## The share of In replaced by Ga that brings In2SbP (R3m) to a chosen mean nearest-neighbour distance

The goal is to find the share of In replaced by Ga at which the mean nearest-neighbour distance of In2SbP (R3m) comes to 2.57 Å, give or take 0.01 Å. The tool for this is MACE-MPA-0, run in MACE. Runs were possible at a fixed set of values, namely 0, 37.5, 50, 75 and 100 %.

We start at 75 %. The result is 2.53 Å. That is too low. A single run does not show which way to go, so a second run follows at 50 %. It gives 2.55 Å. By a linear estimate, the target lies near 25 %. The next run uses the closest setting, 37.5 %. It returns 2.58 Å. The value falls within the tolerance. With three runs, the search is complete.